Search among crystals that contain oxygen for a target minimum direct gap

One candidate at a time, the minimum direct gap of 11 crystals that contain oxygen is calculated with RPBE in SIESTA 5.4.2 until one comes to 1.059 eV, within 0.100 eV.

Candidates and their formation energy, from prior calculations:

```
candidate,structure,formation energy (eV/atom)
La3Sn2N3O4,Immm,-1.548
ZrTiPb2O6,P4mm,-2.418
La2InBiO6,P-6m2,-2.300
Mg2SiO4,spinel,-2.558
Hf3GeO8,P3,-2.770
Mg3ZnO4,P4/mmm,-2.394
CaTi2PbO6,P4/mmm,-2.634
LiNiClO6,P312,-0.077
Y2O3,R-3c,-3.462
HfWO5,Pm,-2.596
LiZrHfBiO6,I-4,-2.455
```

Among crystals that contain oxygen, a higher formation energy mostly goes with a smaller minimum direct gap, according to earlier results. The search uses this. The first candidate is LiZrHfBiO6, with a calculated minimum direct gap of 2.094 eV. The value is above the target, so La3Sn2N3O4 comes next. Its formation energy, -1.548 eV/atom, is higher, and its result is 1.264 eV. The result exceeds the target. Next is a crystal with a higher formation energy, LiNiClO6 (-0.077 eV/atom), which gives 1.104 eV. This meets the target: LiNiClO6, with 1.104 eV.